We calculate the Debye temperature of 12 crystals that contain germanium one after the other with MACE-MPA-0+D3(BJ) in MACE, until a value lies within 20 K of 435 K.

The mean atomic mass of each candidate is already known and listed below.

| candidate | structure | mean atomic mass (u) |
|---|---|---|
| Cs2GeI6 | Fm-3m | 122 |
| MgGeN2 | R-3m | 31 |
| Si2GeSnO8 | Immm | 31 |
| ZrTiNi2Ge2 | P-4m2 | 67 |
| HfSi2GeO8 | C2 | 36 |
| GeTeO4 | Cmmm | 44 |
| GeC3O8 | C2 | 20 |
| Al4GeO8 | C2/m | 24 |
| SiGeO4 | Cmmm | 27 |
| Hf2GeSnO8 | Pm | 56 |
| MgCdGe2P4 | I-4 | 51 |
| SiGe3N4O2 | P1 | 33 |

Within crystals that contain germanium, earlier results link a higher mean atomic mass to a lower Debye temperature in most cases. Candidates are chosen with this in mind.

1. The first candidate is Cs2GeI6, with a Debye temperature of 84 K.
2. That is too low, so a crystal with a lower mean atomic mass comes next: ZrTiNi2Ge2, with a mean atomic mass of 67 u. It gives 433 K.

This is the crystal the search was looking for.